# Finding the biaxial strain in the (10-10) plane that gives SiBPN4 (R3) the wanted minimum direct gap

The aim here is to find the biaxial strain in the (10-10) plane at which SiBPN4 (R3) has a minimum direct gap of 4.42 eV, within 0.02 eV. The calculations use PBEsol in the unnamed plane-wave code. Runs exist for 0, +1.5, +3 and +4.5 % and for no other settings.

The search begins at 0 %, with a result of 4.55 eV. An extreme setting was tried first. The value there is too high. Only one direction is left open. Setting +1.5 % is run next. It yields 4.41 eV. It is within the tolerance, so the search is done after two runs.